Which of 15 films with (010) faces that contain oxygen reaches an electron affinity of 3.241 eV, within 0.100 eV? To answer this, I computed the electron affinity of one candidate at a time with PBEsol in VASP. Table 1 lists the band gap of each candidate, taken from earlier calculations.

```
candidate       crystal structure                    film  band gap (eV)
SbPO4(010)                 P2_1/m                   7.3 Å          3.873
MgZn3O4(010)                   Cm                   6.5 Å          1.790
In4Te3O3(010)                  Cm                   8.3 Å          0.791
MgZn2O3(010)                 Imm2                  19.4 Å          1.481
LaCO(010)                    C2/m                   7.9 Å          2.706
LaNbO4(010)                  C2/c                  11.4 Å          3.621
TaVCdO6(010)                   Cm                   7.4 Å          2.393
V2SO4(010)                      –  12 Å, S at the surface          1.091
HfZn2SnO6(010)             P2_1/c                   5.4 Å          1.670
KClO3(010)                      –  11 Å, O at the surface          5.150
SiGeO4(010)                P2_1/c                   6.5 Å          3.016
TiSiO4(010)                  Cmmm                   9.4 Å          0.553
MgCd3O4(010)                 Amm2                  12.9 Å          0.551
TaAlO4(010)                  Pbcn                  11.3 Å          3.322
TaNbO5(010)                    Cm                   5.8 Å          2.401
```

The choice of candidates was guided by earlier results for films with (010) faces that contain oxygen, in which a larger band gap was mostly accompanied by a smaller electron affinity.

1. I started the search with TaAlO4(010), whose electron affinity came out as 3.797 eV.
2. Since the result is above the target, the next candidate was SbPO4(010), with a larger band gap of 3.873 eV. This gave 3.052 eV.
3. Drawing a straight line through the two most recent points, I expect the target at a band gap of roughly 3.733 eV. I therefore calculated LaNbO4(010), whose band gap of 3.621 eV is the closest left, and obtained 3.265 eV.

This matches the target of 3.241 eV within the tolerance, so the search ended here after three runs.